TiB2 (P6/mmm): finding the biaxial strain in the (11-20) plane that gives a wanted density

This entry tracks a search for the biaxial strain in the (11-20) plane that brings the density of TiB2 (P6/mmm) to 4.486 g/cm³, within 0.010 g/cm³, using RPBE calculations in ABINIT. Bear in mind that we can only look at -3, -2, -1 and 0 %, since those are the settings for which runs can be done here.

Starting from 0 %, the first result is 4.406 g/cm³.

The value so far is too low. Since stretching a crystal usually lowers its density, the next setting to try is -1 %, which gives 4.484 g/cm³. That is close enough to the target of 4.486 g/cm³, and the search ends.